**Biaxial strain in the (001) plane as a control on the minimum direct gap of Zn4Si2GeSnN8 (P1)**

The aim here is to find the biaxial strain in the (001) plane at which Zn4Si2GeSnN8 (P1) attains a minimum direct gap of 3.407 eV, to within 0.010 eV. The minimum direct gap is computed with HSE06@PBE in GPAW 26.7.0. The structures used here had previously been relaxed with PBE. Calculations are available only at the following settings: -3, -2, -1 and 0 %.

We begin at 0 %, where the calculation yields 3.291 eV. Starting from an end setting, the search obtained a value below the target, so only settings on the opposite side remain under consideration. Of these, -2 % is taken next and gives 3.492 eV.

From a linear estimate based on the last two runs, the target should lie near -1.2 %. A run at the nearest available setting, -1 %, gives 3.413 eV. This meets the target of 3.407 eV within the tolerance, which concludes the search after three runs.